Our question: among 11 crystals of space group P4/mmm that contain silver, which one has a density of 4.6 g/cm³, to within 0.2 g/cm³? Each candidate is calculated separately with LDA in SIESTA 5.4.2.

For every candidate, the mean atomic mass is already known. The table lists it.

| candidate | mean atomic mass (u) |
|---|---|
| AgPd | 107.15 |
| AgPb | 157.53 |
| Ag2BrF | 78.66 |
| Al4Ni2AgRu | 54.28 |
| Al4Ni2AgIr | 65.68 |
| Ni4CuAgSb2 | 81.21 |
| TlAgI2 | 141.51 |
| Ni4CuAgSn2 | 80.45 |
| Al4CuAg | 46.56 |
| ZnAg | 86.62 |
| AgAu | 152.42 |

Earlier results tell us something helpful about crystals of space group P4/mmm that contain silver: those with a higher mean atomic mass mostly have a higher density. We let this guide the search. Starting with AgPb, we get a density of 11.9 g/cm³. The result is above the target. Following the rule of thumb, we move to a lower mean atomic mass and choose Al4Ni2AgIr (65.68 u), which gives 8.5 g/cm³. To bring the value down toward the target, we try Al4CuAg, with a lower mean atomic mass of 46.56 u. The result is 4.5 g/cm³. We are now close enough to the target of 4.6 g/cm³, and this crystal is the one we wanted.